This part of the data set asks at which pressure the volume per atom of TiH2 (fluorite) reaches 7.09 Å³, within 0.01 Å³. The answer comes from calculations with PBE in ABINIT 10.8.3. Within this data set, results can only be looked up at 0, 1.5, 3, 4.5 and 6 GPa.

A first run is made at 0 GPa. It gives 7.23 Å³.

The value so far is too high. Since pressure lowers the volume per atom, the next run uses 3 GPa, which gives 7.08 Å³.

This is within the tolerance, and the search ends after two runs.